## Screening crystals of two elements for a target value of Fermi velocity

Which of 9 crystals of two elements has a Fermi velocity of 7.71 ×10⁵ m/s, within 0.20 ×10⁵ m/s? Calculations with PBE in GPAW answer this, one candidate at a time. All structures had first been relaxed with rev-vdW-DF2, and the present calculations were carried out on these relaxed structures. The table below lists the mean atomic mass, already known, for each of the candidates.

<table>
<tr><th>candidate</th><th>structure</th><th>mean atomic mass (u)</th></tr>
<tr><td>PtTe</td><td>R-3m</td><td>161.34</td></tr>
<tr><td>CuBr2</td><td>CdI2 type</td><td>74.45</td></tr>
<tr><td>FeS</td><td>P4/nmm</td><td>43.95</td></tr>
<tr><td>CoTe2</td><td>CdI2 type</td><td>104.71</td></tr>
<tr><td>FeCl2</td><td>P-3m1</td><td>42.25</td></tr>
<tr><td>FeCl2</td><td>CdI2 type</td><td>42.25</td></tr>
<tr><td>GeSe2</td><td>CdI2 type</td><td>76.86</td></tr>
<tr><td>FeCl2</td><td>fluorite</td><td>42.25</td></tr>
<tr><td>FeCl2</td><td>R-3m</td><td>42.25</td></tr>
</table>

Among crystals of two elements, a higher mean atomic mass has mostly gone together with a higher Fermi velocity in earlier results. The search makes use of this tendency.

1. For the first candidate, FeCl2 (R-3m), the Fermi velocity is found to be 1.66 ×10⁵ m/s.
2. Being too low, this points towards a higher mean atomic mass. The candidate PtTe, with a mean atomic mass of 161.34 u, gives 7.75 ×10⁵ m/s.

That agrees with 7.71 ×10⁵ m/s within the tolerance, so this crystal is the one we were looking for.